Here we search for the biaxial strain in the (100) plane that gives Ba2TiSnO6 (P4/mmm) a mean nearest-neighbour distance of 2.135 Å, within 0.002 Å, using PET-MAD-S 1.6 in UPET 0.3.1. Keep in mind that runs can be done at -2.4, -1.6, -0.8 and 0 % and nowhere in between.

At 0 %, the first result is 2.169 Å. The value is too high. Since stretching a crystal usually moves its atoms apart, the next setting to try is -1.6 %, which gives 2.146 Å. Draw a straight line through the last two results: it hits the target near -2.37 %. The nearest setting we can use is -2.4 %, and it gives 2.135 Å. That is close enough to the target of 2.135 Å, and we are done after three runs.